Which thickness of a film with (110) faces gives CdSe (zinc blende) a minimum direct gap of 1.18 eV, within 0.03 eV? We address this with PBE calculations in GPAW. Calculations are available only at 4.4, 6.6, 8.8 and 11 Å.

Our first run uses 6.6 Å and returns 1.44 eV. The first value is too high. To learn which way to move, we run at 11 Å. This gives 1.19 eV. The search is complete after two runs, as this result lies within the tolerance.